# Search among crystals that contain tantalum for a target longitudinal speed of sound

Among 12 crystals that contain tantalum, a crystal is sought whose longitudinal speed of sound is 4.5 km/s, within 0.1 km/s. Each candidate is calculated in turn with PBEsol, using the unnamed plane-wave code. For each candidate, previous calculations provide the mean nearest-neighbour distance, as shown below.

\begin{tabular}{lrr}
\hline
candidate & structure & mean nearest-neighbour distance (Å) \\
\hline
TiTaN & P3m1 & 2.107 \\
TaNbVC3 & I4mm & 2.125 \\
TaWMo2N2 & P4mm & 2.143 \\
Hf6Ta2Si2GeC & C2 & 2.603 \\
Li7TaO6 & R3 & 1.917 \\
Ti3TaC4 & Pm-3m & 2.168 \\
TaV3C4 & Pm-3m & 2.111 \\
Ta3AgPtW3 & Pmmm & 2.760 \\
TaNbC & P-3m1 & 2.178 \\
TaNbAl10Pt4 & Cmmm & 2.612 \\
TaW3 & Cmmm & 2.726 \\
Ta2VCN2 & P3m1 & 2.156 \\
\hline
\end{tabular}

The choice is guided by earlier results for crystals that contain tantalum: in these, a larger mean nearest-neighbour distance mostly accompanies a lower longitudinal speed of sound.

The search begins with Ti3TaC4. Its longitudinal speed of sound is calculated as 8.7 km/s.

This is too high, so a crystal with a larger mean nearest-neighbour distance is taken next: TaW3, whose mean nearest-neighbour distance is 2.726 Å. It gives 5.0 km/s.

The result exceeds the target, so the search turns to a larger mean nearest-neighbour distance. With Ta3AgPtW3, whose mean nearest-neighbour distance is 2.760 Å, the value is 4.5 km/s.

This lies within the tolerance of the target, and the crystal is the one looked for. The search ends after three runs.